Which of 8 crystals that contain nitrogen has a minimum direct gap of 1.35 eV, within 0.05 eV? To find out, the minimum direct gap was calculated for one candidate after another with PBE+D2 in Quantum ESPRESSO 7.5. The crystal structures had already been relaxed with r2SCAN before these calculations were done.

The table below gives the mean atomic mass of every candidate, which was known beforehand.

```
candidate         mean atomic mass (u)
In2BN3 (P6_3mc)                   47.1
NaSnN (P6_3mc)                    51.9
Al2BN3 (P6_3mc)                   17.8
Li4HN (I4_1/a)                     7.1
Al2InN3 (Cmc2_1)                  35.1
SiGe5N8 (Pm)                      35.9
Sc2BN3 (P6_3mc)                   23.8
LiSnN (P6_3mc)                    46.6
```

The choice of candidates was guided by earlier results for crystals that contain nitrogen, in which a higher mean atomic mass is mostly accompanied by a smaller minimum direct gap.

For the first candidate, Al2InN3, the minimum direct gap is 1.58 eV. As this is too high, a crystal with a higher mean atomic mass was needed, and SiGe5N8, at 35.9 u, gives 2.58 eV. The result for SiGe5N8 moved away from the target, against the rule of thumb, so the mean atomic mass is clearly not all that matters. The search continues below. Since the result is too high, I moved to NaSnN, whose mean atomic mass is higher at 51.9 u, and this gives 1.33 eV. This is within the tolerance, so this crystal is the one that was being looked for.